The task is to pick out, from 10 crystals of space group Fm-3m, a crystal whose bulk modulus is 147 GPa within 6 GPa. Candidates are run one after another with MACE-MPA-0 in MACE. Previously calculated volume per atom per candidate:

| candidate | volume per atom (Å³) |
|---|---|
| CaTi2SnO6 | 12.1 |
| BaCa3 | 46.4 |
| SrCaHf2O6 | 14.0 |
| FeNi7 | 11.0 |
| PrCd3 | 24.6 |
| ZrTaPb2O6 | 14.3 |
| Mg2Sc6C | 22.0 |
| Ba2LuNbO6 | 15.1 |
| CrMo3 | 14.7 |
| Ti3Al | 16.2 |

For crystals of space group Fm-3m, a larger volume per atom has mostly gone with a lower bulk modulus in earlier results. This guides the choice here.

For CrMo3, taken first, the calculated bulk modulus is 303 GPa. The value is too high, so the next pick has a larger volume per atom. PrCd3, with 24.6 Å³, gives 50 GPa. A straight line through the last two results puts the target at a volume per atom of about 20.8 Å³. Nearest of those left is Mg2Sc6C, at 22.0 Å³, and it gives 58 GPa. That is below the target. Moved to a smaller volume per atom with Ba2LuNbO6, at 15.1 Å³. Result: 144 GPa. This crystal meets the target of 147 GPa. Search ended after four runs.